We want the share of N replaced by C at which the maximum gap near the Fermi level of ScAl2Ga3N6 (Cm) reaches 1.77 eV, within 0.01 eV, and we find it with PBEsol calculations in Quantum ESPRESSO. The runs are limited to 0, 5.56, 8.33 and 16.67 %, and nothing in between.

Running first at 0 %, we get 2.72 eV.

Starting at an end of the range, we get a value that is too high. That leaves one direction to search in. 5.56 % comes next and gives 1.79 eV.

That step goes the right way but not far enough, so we push on to 8.33 %, which gives 1.77 eV.

We now hit 1.77 eV within the tolerance, which finishes the search after three runs.